**Finding a wanted minimum direct gap among crystals of space group P3m1**

Which of 12 crystals of space group P3m1 has a minimum direct gap of 1.1 eV, within 0.1 eV? Each candidate is calculated in turn. The calculations use MS2 in GPAW 26.7.0. All structures had first been relaxed with PBEsol. The mean atomic mass needs no calculation here. The known values are listed below.

| candidate | mean atomic mass (u) |
|---|---|
| AlIn3P4 | 62 |
| Si3GeC4 | 26 |
| AlIn3N4 | 53 |
| ZnCd2Te2Se | 104 |
| AlIn3As4 | 84 |
| YScAlN3 | 34 |
| AlIn3Sb4 | 107 |
| SiGe7 | 67 |
| Al2GaN3 | 28 |
| ScAlN2 | 25 |
| CdZnS2 | 60 |
| Al2GaSbP2 | 51 |

Earlier results for crystals of space group P3m1 show a trend. Those with a higher mean atomic mass mostly have a smaller minimum direct gap. This guides the choice. The rule applies only to crystals of space group P3m1. AlIn3As4 is calculated first. Its minimum direct gap is 0.5 eV. That is too low. The next candidate has a lower mean atomic mass. It is SiGe7, with a mean atomic mass of 67 u. It gives 0.4 eV. The value for SiGe7 lies further off than before. Other things besides the mean atomic mass matter. The search proceeds. Since we're below the target, we try Al2GaSbP2, with its lower mean atomic mass of 51 u. It gives 1.1 eV. That is the crystal looked for. No further candidates are needed.